The question was which of 10 crystals with the cubic Laves structure had a Young's modulus of 52 GPa, within 6 GPa. We calculated the Young's modulus one candidate at a time, with PET-MAD-S 1.6 in UPET.

Earlier calculations gave the volume per atom of each candidate. The table lists them.

\begin{tabular}{lr}
\hline
candidate & volume per atom (Å³) \\
\hline
NbRu2 & 15.370 \\
LaMg2 & 27.997 \\
TaV2 & 14.913 \\
NaAu2 & 20.300 \\
TaNb2 & 18.392 \\
ZrAl2 & 17.420 \\
Ru2W & 14.685 \\
BaPt2 & 21.274 \\
SrPd2 & 20.211 \\
NbZn2 & 14.798 \\
\hline
\end{tabular}

Earlier results for crystals with the cubic Laves structure showed a pattern. Those with a larger volume per atom mostly had a lower Young's modulus. This guided the choice.

First came TaNb2. Its Young's modulus was 110 GPa. That was too high. So a crystal with a larger volume per atom came next: NaAu2, with 20.300 Å³. It gave 74 GPa. Fitting a straight line to the last two results gave a volume per atom of about 21.466 Å³. The next run was on BaPt2, with 21.274 Å³. The value was 107 GPa. BaPt2 did not follow the rule. Its result moved away from the target. Volume per atom alone did not decide the outcome. We continued. Next, LaMg2, picked for its larger volume per atom of 27.997 Å³ because the last value was too high. It returns 48 GPa. This was the one. It met the target of 52 GPa, and the search ended after four runs.